The task is to find, among 9 crystals of space group C2, one with a minimum direct gap of 2.4 eV, within 0.2 eV. Candidates are calculated one by one with r2SCAN in VASP. Structures: relaxed first with PBE, a separate method. The table gives the mean atomic mass, known for all candidates.

| candidate | mean atomic mass (u) |
|---|---|
| Sb2AsPO8 | 39.78 |
| LuB3O6 | 30.34 |
| SrZrAl6O12 | 26.64 |
| BiSbSe3 | 113.53 |
| ZrSiO4 | 30.55 |
| BiSbTe3 | 142.71 |
| SiGe3O8 | 31.16 |
| TiWBi2O8 | 64.80 |
| BiSbS3 | 85.38 |

For crystals of space group C2, a higher mean atomic mass mostly goes with a smaller minimum direct gap. We use this to pick the next candidate.

BiSbSe3 is calculated first. It gives 1.3 eV.

Too low. Next comes a crystal with a lower mean atomic mass, BiSbS3 (85.38 u). Result: 1.8 eV.

The last two results define a straight line. It meets the target near a mean atomic mass of 51.60 u. Closest left: Sb2AsPO8, at 39.78 u, giving 4.0 eV.

Linear estimate from the last two results: a mean atomic mass of about 72.94 u. The nearest remaining candidate is TiWBi2O8 (64.80 u). Result: 2.5 eV.

That is close enough to 2.4 eV. This crystal is the answer.